This search uses PBE in the unnamed code to find out at which biaxial strain in the (111) plane the strain normal to the plane of Mn2FeCo (F-43m) comes to 1.281 %, within 0.100 %. Runs can be done only at -2, -1, +1 and +2 %, and at no other settings.

The search opens with a run at +1 %. The result is −0.530 %. The current value is too low. It is known that a crystal that is stretched in a plane usually gets thinner across it, so −1 % is the sensible next setting. It gives 0.612 %. A linear estimate from the last two runs points to about −2.2 %. The closest setting we can use is −2 %, and it gives 1.301 %. That is within tolerance of the target, so the search stops here after three runs.